### Searching crystals that contain phosphorus for a target minimum direct gap

Target: a minimum direct gap of 0.79 eV, within 0.10 eV. The candidates are 11 crystals that contain phosphorus. Their minimum direct gap is calculated one by one with PBE in Quantum ESPRESSO.

The formation energy of every candidate is known from earlier calculations. It is listed below.

```
candidate    structure  formation energy (eV/atom)
Ca3PCl3          Pm-3m                       -2.06
Al2Ga3P5           R3m                       -0.51
Al5Ga2As5P2        R3m                       -0.48
Au2AsPO8            C2                       -0.98
Sc2AsPO8         I-4m2                       -2.52
Al8P7N             R3m                       -0.60
AlGa3InP5         Imm2                       -0.42
Al3InAsP3         Pmm2                       -0.49
LaCuPCl            R3m                       -0.96
AlIn5P6             Pm                       -0.29
Bi2AsPO8            C2                       -1.53
```

Earlier results for crystals that contain phosphorus show a trend. Those with a higher formation energy mostly have a smaller minimum direct gap. This guides the choice. The rule applies only to crystals that contain phosphorus.

Au2AsPO8 is calculated first. Its minimum direct gap is 1.73 eV.

This lies above the target. The search moves to a higher formation energy. The candidate is AlIn5P6 (-0.29 eV/atom), and it gives 0.74 eV.

It matches the target of 0.79 eV. The search stops after two runs.